The aim is the strain along [010] under uniaxial stress at which ZrHfTi2O8 (Cm) has a mean nearest-neighbour distance of 1.895 Å (tolerance 0.001 Å). Runs were done with PBEsol in GPAW. Only -3, -2, -1 and 0 % can be run, and nothing in between.

I began at 0 % and got 1.909 Å. Current result: too high. Stretching a crystal usually moves its atoms apart, so the correction points one way, and -1 % is the next run. It gives 1.905 Å.

A straight-line estimate through the last two runs gives about -3.5 %. Running the nearest setting, -3 %, yields 1.895 Å. This meets the target within the tolerance. Total: three runs.